Which of 13 crystals of three elements has a Fermi velocity of 9.28 ×10⁵ m/s, within 0.20 ×10⁵ m/s? The Fermi velocity is calculated with PBEsol in GPAW, one candidate at a time. The crystal structures were relaxed beforehand with r2SCAN. Each candidate's mean atomic mass is known in advance and listed below.

| candidate | structure | mean atomic mass (u) |
|---|---|---|
| LiPd2Sn | Heusler | 84.6 |
| TiVSi2 | Pmmm | 38.7 |
| MgCuSb | half-Heusler | 69.9 |
| HfGa2Ag | P4/mmm | 106.5 |
| TaWMo2 | P2/m | 139.2 |
| MoSiC2 | P3m1 | 37.0 |
| CuAu2Sn | Heusler | 144.0 |
| NaBiTe2 | P4/mmm | 121.8 |
| TiRu2W | P4/mmm | 108.5 |
| TiVGe2 | Pmm2 | 61.0 |
| V2SeS | Imm2 | 53.2 |
| ZnPbTe2 | R-3m | 131.9 |
| In2TeS | R-3m | 97.3 |

Within crystals of three elements, earlier results indicate that the Fermi velocity is mostly higher where the mean atomic mass is higher. This guides which candidate comes next. The search starts with LiPd2Sn, which gives 8.71 ×10⁵ m/s. Too low, so the search moves to a higher mean atomic mass and takes In2TeS (97.3 u), which yields 7.19 ×10⁵ m/s. Contrary to the rule, the result for In2TeS is further from the target. Other factors besides the mean atomic mass play a part, and the search proceeds. A higher mean atomic mass should raise the result, so ZnPbTe2 (131.9 u) follows and gives 5.64 ×10⁵ m/s. Against the rule of thumb, ZnPbTe2 lands further from the target. The mean atomic mass alone does not decide the outcome, and the search continues. A higher mean atomic mass should raise the result, so CuAu2Sn (144.0 u) follows and gives 9.40 ×10⁵ m/s. This crystal is the one sought, and the search ends.